In this part I wanted to find out at which strain along a shortest lattice vector under uniaxial stress the band gap of InS (single layer) reaches 1.979 eV, within 0.010 eV. To answer this I ran calculations with PBEsol in VASP 6.6.1. My calculations are limited to the settings -2.4, -1.2, 0, +1.2 and +2.4 %.

I started at 0 % and got 1.914 eV. The value was below the target, but with only one run I did not know in which direction to change the setting. I therefore tried +1.2 % next and got 1.832 eV. I drew a straight line through my last two results, which crosses the target near −1.0 %. The nearest setting available was −1.2 %, giving 1.974 eV. Because this result is within the tolerance of the target, I did not need any further runs.

The runs I made, listed in the same order as I did them, are shown in this table.

| strain (%) | band gap (eV) |
|---|---|
| 0 | 1.914 |
| 1.2 | 1.832 |
| −1.2 | 1.974 |